## Selection of a crystal of prescribed Young's modulus from crystals that contain selenium

Sequential MACE-MPA-0+D3(BJ) calculations in MACE 0.3.16 are used to identify, among 10 crystals that contain selenium, a crystal with a Young's modulus of 106.81 GPa within 2.00 GPa.

From earlier calculations, the candidates have the following volumes per atom:

\begin{tabular}{lrr}
\hline
candidate & structure & volume per atom (Å³) \\
\hline
Ga8Te3Se3S2 & P3m1 & 25.891 \\
GaInCdSe4 & I-4 & 27.042 \\
InSe & P6\_3/mmc & 30.354 \\
VCu3Se3S & R3m & 20.172 \\
AlGaSe3 & R32 & 20.733 \\
WMoTeSe3 & C2/m & 21.599 \\
Ga2Tl2TeSe3 & P3m1 & 27.825 \\
W3Se5S & Cm & 20.029 \\
Al3Ga5Se8 & P3m1 & 24.744 \\
Ga3InTeSe3 & P3m1 & 27.020 \\
\hline
\end{tabular}

The selection is guided by earlier results for crystals that contain selenium: in these, the Young's modulus mostly falls as the volume per atom rises.

The first candidate, Al3Ga5Se8, gives a Young's modulus of 52.40 GPa. The last value lies below the target. Moving to a smaller volume per atom, W3Se5S (20.029 Å³) is calculated, and 107.53 GPa is obtained. This crystal is therefore identified as the one sought, and no further candidates are examined.